# Searching crystals of space group Cm for the desired volume per atom

Which of 15 crystals of space group Cm has a volume per atom of 27.33 Å³, within 0.80 Å³? The candidates were calculated one at a time with LDA in CP2K to answer this.

The candidates are listed below together with their mean atomic mass, known in advance.

| candidate | mean atomic mass (u) |
|---|---|
| Sn2SeS3 | 68.76 |
| Mg2ZnCd2O5 | 41.88 |
| Cd5PbSe3S3 | 91.86 |
| AlGa2In3As6 | 80.03 |
| Al4GaBN6 | 22.71 |
| Cd3Hg2Te4S | 128.09 |
| Zn2AlAgSO3 | 43.21 |
| Al2GaInSb4 | 90.69 |
| TiMoH | 48.27 |
| Cd2Si2Sb3I3 | 102.70 |
| Mo4Te4Se3S | 96.93 |
| Cd4Te3Se | 113.93 |
| MnZnS2 | 46.11 |
| BiSbCl | 122.06 |
| Zn4Pb4SeS7 | 87.11 |

Since earlier results for crystals of space group Cm mostly pair a higher mean atomic mass with a larger volume per atom, candidates were chosen with this in mind. Cd3Hg2Te4S is taken first, and its volume per atom comes to 31.65 Å³. Since the result lies above the target, the next candidate has a lower mean atomic mass. It is Cd2Si2Sb3I3, at 102.70 u, and it gives 27.96 Å³. This is the crystal the search was looking for, so no further candidates were examined.